At which pressure does the mean nearest-neighbour distance of Mg7ZnO8 (P2/m) come to 2.096 Å, within 0.001 Å? This is determined with rigid-ion Morse in LAMMPS 22 Jul 2025. Calculations are available for 0, 1.5, 3 and 4.5 GPa only.

Starting at 0 GPa, a value of 2.111 Å is obtained. It is known that pressure usually brings the atoms closer together. As the current value is too high, 1.5 GPa is run next and gives 2.105 Å. The change was in the right direction but too small. A run further on, at 4.5 GPa, gives 2.094 Å. Since the target is bracketed by the runs at 1.5 GPa and 4.5 GPa, the next run is made at 3 GPa, between the two. It yields 2.100 Å. Neither 3 GPa nor 4.5 GPa, adjacent among the available settings, gives a result within the tolerance, although the target of 2.096 Å lies between them. The closest result, 2.094 Å, is obtained for 4.5 GPa. The target would be reached at about 4.0 GPa on a linear estimate.